### Screening crystals that contain yttrium for a specified Young's modulus

One candidate at a time, the Young's modulus of 16 crystals that contain yttrium is calculated with PET-MAD-S 1.6 in UPET until one comes to 75.3 GPa, within 10.0 GPa.

Candidates and their volume per atom, from prior calculations:

```
candidate          volume per atom (Å³)
YSc2N3 (C2/m)                    12.481
Y2Sc3InN6 (Pm)                   14.857
YAlN2 (P4/mmm)                   12.052
Y4P2Se3 (P-43m)                  32.014
Y5GaN6 (Cm)                      16.340
CsYZnTe3 (Cmcm)                  36.593
LiY6Sc (P-6m2)                   30.520
LuYAgOs (F-43m)                  20.689
Na3YF6 (P2_1/c)                  14.039
Rb2YTe2F (Cmmm)                  33.365
NaY2Zn8In (Pmm2)                 18.625
LaYMgOs (F-43m)                  23.494
Y2ScAl3N6 (C2/m)                 10.876
Y2ScIn3N6 (Pm)                   15.293
Y2MgGeSb (Pmc2_1)                24.459
Y3Sc2GaN6 (Cm)                   12.791
```

In earlier results for crystals that contain yttrium, the Young's modulus is mostly lower when the volume per atom is larger. This is used to choose the next candidate.

1. The first candidate is LiY6Sc, with a calculated Young's modulus of 39.6 GPa.
2. Since the value is below the target, a candidate with a smaller volume per atom follows: Y2MgGeSb, at 24.459 Å³. Result: 58.0 GPa.
3. From the last two points, a linear estimate points to a volume per atom of roughly 18.760 Å³. NaY2Zn8In, with 18.625 Å³, is the nearest candidate left. Its result is 72.2 GPa.

It matches the target of 75.3 GPa. Search complete after three runs.